**Biaxial strain in the (001) plane required for a target density in CoNiPd2Ge4 (Pm)**

The question was at which biaxial strain in the (001) plane the density of CoNiPd2Ge4 (Pm) reached 8.69 g/cm³, within 0.01 g/cm³. It was answered with PBE calculations in VASP 6.6.1. Runs were available for -1.5, -1, -0.5 and 0 %, and only for these.

At 0 %, the starting point, the result was 8.61 g/cm³. The value so far was too low. Because stretching a crystal usually lowers its density, the next run used −0.5 %, which gave 8.65 g/cm³.

From the last two runs, a linear estimate placed the target near −1.00 %. Since −1 % was the closest available setting, it was used, giving 8.69 g/cm³. This was within the tolerance, and the search ended after three runs.